We look for a crystal among 10 crystals of space group P-31m with a minimum optical phonon frequency of 82 cm⁻¹. A deviation of up to 1 cm⁻¹ is accepted. Each candidate is calculated separately with VASP 6.6.1 at the PBE+D3(BJ) level.

The table below shows the volume per atom for each candidate. These values come from earlier calculations.

| candidate | volume per atom (Å³) |
|---|---|
| BiCl3 | 31.256 |
| BiBr3 | 35.312 |
| ScI3 | 36.952 |
| BiI3 | 42.288 |
| YI3 | 41.224 |
| GeSn2Se6 | 24.643 |
| Pt2SnS6 | 20.186 |
| SbI3 | 40.517 |
| ZrHf2Se6 | 24.254 |
| AsI3 | 36.623 |

In earlier results for crystals of space group P-31m, candidates whose volume per atom is larger mostly have a minimum optical phonon frequency that is lower. We rely on this when choosing.

The search begins with AsI3, which gives 43 cm⁻¹. This is too low. So we pick a crystal with a smaller volume per atom: ZrHf2Se6, at 24.254 Å³. It gives 58 cm⁻¹. Below target. The next choice is Pt2SnS6, with a smaller volume per atom of 20.186 Å³. Its result is 82 cm⁻¹. This crystal meets the target of 82 cm⁻¹ within the tolerance. We stop here, after three runs.